## Tuning the in-plane stress of CaEuMn4P4 (P2/m) through the biaxial strain in the (001) plane

For CaEuMn4P4 (P2/m), we search for the biaxial strain in the (001) plane that gives an in-plane stress of -1.13 GPa, within 0.20 GPa, using MACE-MPA-0 as implemented in MACE. We compute this quantity only at -1.6, -0.8, +0.8 and +1.6 %.

We start at +0.8 % and obtain 1.18 GPa. Because more stretching needs more tensile stress and the present value is too high, we choose -1.6 % as the next setting. It gives -2.58 GPa. A straight line through the last two runs reaches the target at about -0.67 %. The nearest available setting, -0.8 %, gives -1.25 GPa. The result meets the tolerance, and no further runs are needed.